The search looked for a mean nearest-neighbour distance of 1.341 Å, within 0.060 Å, among 14 crystals that contain strontium. Each candidate was calculated in turn in SIESTA 5.4.2 at the PBE+D3 level.

The candidates are listed below with their known mean atomic mass.

```
candidate   structure  mean atomic mass (u)
Ba4SrCdO6        Pmmm                 70.45
SrSnO3           Pnma                 50.87
Sr2H3NO6        P-62m                 24.02
Ba2Sr3CdO6       Pmm2                 62.16
SrMg2CO          P3m1                 32.85
BaSrO4           Pmmn                 48.16
Sr2CaF6          Immm                 36.59
K2SrH2Br2      P4/mmm                 46.81
SrO2           I4/mmm                 39.87
BaSrH3NO6         P-6                 28.16
Ba3Sr2CdO6       Pmmm                 66.30
SrCaSn2O6       Fm-3m                 46.11
SrAgAs       P6_3/mmc                 90.14
Sr5CdO6          Pmmm                 53.88
```

For crystals that contain strontium, earlier results indicated that the mean nearest-neighbour distance was mostly larger where the mean atomic mass was higher. This rule guided the search. The calculation for Ba3Sr2CdO6, the starting candidate, gave 2.629 Å. Too high. The search moved to a lower mean atomic mass and chose Sr2H3NO6, at 24.02 u, which gave 1.356 Å. This crystal matched the target of 1.341 Å, and the search was ended after two runs.